**The share of B replaced by Al at which BP (zinc blende) reaches a chosen mean nearest-neighbour distance**

The task is to find the share of B replaced by Al at which the mean nearest-neighbour distance of BP (zinc blende) reaches 2.0493 Å, within 0.0200 Å. We answer it with PBEsol calculations in VASP 6.6.1. Calculations are available only at 0, 25, 50, 75 and 100 %, so the answer has to be chosen from among these settings.

We begin at 100 % and obtain 2.3691 Å. We started at one end of the available settings, and the value there is too high. Only the settings on the opposite side can help, so the next run uses 75 % and yields 2.1612 Å. On a straight line through the last two points, the target lies at about 62 %. The closest setting we can use is 50 %, and there the result is 2.1104 Å. Drawing a straight line through the last two results, we expect the target near 20 %. We therefore run at 25 %, the closest available setting, and obtain 2.0501 Å. With this result inside the tolerance, the search is finished.